Calculations at the r2SCAN level in VASP are used here to find at which share of In replaced by Al the density of In2AsP (Cm) equals 4.92 g/cm³, within 0.10 g/cm³. Runs are possible only at the following settings: 0, 16.7, 66.7, 83.3 and 100 %.

The search begins at 100 %, which gives 3.07 g/cm³. Too low at the extreme setting means the remaining settings are all on one side. The next run uses 83.3 % and returns 3.49 g/cm³. A straight line through the last two runs reaches the target at about 26 %. The nearest available setting is 16.7 %, which gives 4.87 g/cm³. Being within the tolerance, this result concludes the search.